We searched 13 crystals that contain sulfur for a minimum direct gap of 3.696 eV (tolerance 0.090 eV), calculating one candidate after another with SCAN in VASP. The crystal structures had been relaxed beforehand with r2SCAN.

The table lists the known mean atomic mass of every candidate.

| candidate | mean atomic mass (u) |
|---|---|
| Cs2Pd2PtS4 (Fmmm) | 89.1 |
| Cd2SeS (Cm) | 84.0 |
| Ag2SO4 (Fddd) | 44.5 |
| Cd2Ag4GeSnS8 (Pm) | 69.0 |
| Ge2Bi2Te4S (Cm) | 122.9 |
| BaMoS4 (I4_1/a) | 60.3 |
| La3AgGeS7 (P6_3) | 68.5 |
| Mg2PbS3 (P-3m1) | 58.7 |
| AgGaS2 (I-42d) | 60.4 |
| Cd5TeSe2S2 (I-4m2) | 91.2 |
| Mg3SeS2 (Cm) | 36.0 |
| CuInS2 (I-42d) | 60.6 |
| Mg4TeS3 (Pm) | 40.1 |

The choice is guided by earlier results for crystals that contain sulfur: in these, a higher mean atomic mass usually comes with a smaller minimum direct gap.

We began with BaMoS4, which gives 1.370 eV. The value is too low, so the next candidate, Mg4TeS3, has a lower mean atomic mass (40.1 u). It yields 2.669 eV. The result is below the target, so we moved to Mg3SeS2, whose mean atomic mass is lower at 36.0 u. It gives 3.658 eV. That identifies the crystal sought, and no further candidates are needed.